The task is to find, among 11 crystals that contain aluminium, a crystal whose minimum direct gap is 1.119 eV, to within 0.200 eV. Each candidate is calculated in turn with r2SCAN+rVV10 in VASP 6.6.1. The following table shows the mean nearest-neighbour distance of the candidates, as found in earlier calculations.

| candidate | structure | mean nearest-neighbour distance (Å) |
|---|---|---|
| AlBN2 | Cm | 1.5845 |
| LaLuAl2O6 | Imm2 | 1.9717 |
| ScAlO3 | cubic perovskite | 1.9509 |
| AlBAs2 | P-6m2 | 2.1793 |
| AlB2PN2 | I-4m2 | 1.7717 |
| Al2PN | P3m1 | 2.0366 |
| Al2B4P3N3 | Amm2 | 1.6601 |
| AlB3N4 | Pmm2 | 1.4963 |
| ScAlInN3 | P3m1 | 2.1739 |
| GaAlN2 | P-4m2 | 1.9035 |
| AlBBiAs | P3m1 | 2.2605 |

In earlier results for crystals that contain aluminium, the mean nearest-neighbour distance and the minimum direct gap have mostly moved in opposite directions, so that a larger mean nearest-neighbour distance usually means a smaller minimum direct gap. We follow this pattern when choosing the next candidate.

The search starts with GaAlN2, which gives 3.363 eV. This is too high, so a crystal with a larger mean nearest-neighbour distance comes next: AlBBiAs, with 2.2605 Å. It gives 0.189 eV. A linear estimate from the two most recent results suggests a mean nearest-neighbour distance of roughly 2.1559 Å. The closest candidate left is ScAlInN3, at 2.1739 Å, which yields 2.665 eV. A straight line through the last two results puts the target at a mean nearest-neighbour distance of about 2.2280 Å. Of the remaining candidates, AlBAs2 comes nearest, with 2.1793 Å, and gives 1.009 eV. That is close enough to 1.119 eV, and the search ends with this crystal.